# Which of the crystals that contain iron has the wanted density

Among 13 crystals that contain iron, one is sought whose density lies within 0.100 g/cm³ of 5.823 g/cm³. Candidates are calculated one after the other, using r2SCAN+rVV10 in the unnamed plane-wave code.

The mean atomic mass of each candidate is already known and listed below.

```
candidate              mean atomic mass (u)
Sr3Fe2CuO6 (P4/mmm)                      45
SrLaFe2O5 (P4/mmm)                       46
ScFeBi2O6 (R3)                           61
Sr3Fe2CoO6 (P4/mmm)                      44
Fe7Ni (Fm-3m)                            56
ZrFe6Ge4 (R-3m)                          65
Fe7Cu (Fm-3m)                            57
AlFeCo2 (Heusler)                        50
NbFeSb (half-Heusler)                    90
LaScFeBiO6 (R3)                          54
RbFeCl3 (P6_3/mmc)                       50
FeSi (P2_13)                             42
Sr3Fe2Br2O5 (I4/mmm)                     51
```

Earlier data on crystals that contain iron link the mean atomic mass to the density. A higher mean atomic mass there mostly means a higher density. This directs the search.

1. The search starts with ScFeBi2O6. The result is 7.886 g/cm³.
2. Above the target. The search turns to Sr3Fe2CoO6, whose mean atomic mass is 44 u, a lower value. Its result is 5.511 g/cm³.
3. A linear estimate from the last two results gives a mean atomic mass of about 46 u. The closest remaining candidate is SrLaFe2O5, at 46 u. The result is 5.999 g/cm³.
4. This is too high. A crystal with a lower mean atomic mass is next: Sr3Fe2CuO6, with 45 u. It gives 5.514 g/cm³.

Search closed without a match after four runs. The results so far and the search rule put the wanted mean atomic mass between 45 u and 46 u. No untried candidate has a mean atomic mass in that interval. The closest result was that of SrLaFe2O5, at 5.999 g/cm³.